**A search through sheets that contain selenium for a given electron affinity**

Which of 10 sheets that contain selenium has an electron affinity of 5.12 eV, within 0.07 eV? We calculate the electron affinity for one candidate at a time. Each run uses r2SCAN+D3(BJ) in VASP. We start from known values. The table shows the mean nearest-neighbour distance of each candidate, taken from earlier calculations.

| candidate | form | mean nearest-neighbour distance (Å) |
|---|---|---|
| WMoSe2S2 | 3 layers | 2.44 |
| Hf2TiSe6 | single layer | 2.61 |
| WSeS | single layer | 2.45 |
| Sb2TeSe2 | single layer | 2.87 |
| GeAsSe | single layer | 2.39 |
| BiSbTeSe2 | parallel, Se over Bi | 2.90 |
| In4Se3S | 2 layers | 2.60 |
| AlSe | 5 layers | 2.45 |
| GeSn3Se8 | 2 layers | 2.65 |
| Hf3Te2Se2S2 | 2 layers | 2.63 |

For sheets that contain selenium, earlier results link two properties. A larger mean nearest-neighbour distance mostly comes with a larger electron affinity. We pick candidates with this in mind. First comes GeAsSe. The calculated electron affinity is 3.67 eV. This is too low. So we pick a crystal with a larger mean nearest-neighbour distance: Hf3Te2Se2S2, with 2.63 Å. It gives 4.94 eV. A linear estimate from the last two results points to a mean nearest-neighbour distance near 2.66 Å. The closest remaining candidate is GeSn3Se8 (2.65 Å). The result is 5.53 eV. Look at the range of mean nearest-neighbour distance that the search points to. It runs from 2.63 Å to 2.65 Å. This range follows from the results so far and from the rule that guided the search. None of the remaining candidates lies in it. Of all crystals tried in the three runs, Hf3Te2Se2S2 came nearest, at 4.94 eV. So the search ends without finding the wanted crystal.